We seek the biaxial strain in the (100) plane at which In2Cd3SiO8 (Cm) has a strain normal to the plane of -1.2 %, to within 0.2 %, and determine it with MACE-MPA-0 calculations in MACE. We are restricted to the settings -2, -1, +1 and +2 %, since these are the only ones for which calculations can be run.

At -2 %, the starting point, the result is 2.5 %. It helps here to recall that a crystal that is stretched in a plane usually gets thinner across it. The value obtained so far is too high, so the next run uses -1 %, on the side this indicates, and yields 0.7 %. A straight line through the last two runs reaches the target at about +0.1 %. The nearest setting available is +1 %, which gives -0.7 %. A straight line through the last two points meets the target at about +1.7 %. The nearest available setting, +2 %, yields -1.3 %. The target of -1.2 % is thus met within the tolerance, and the search ends.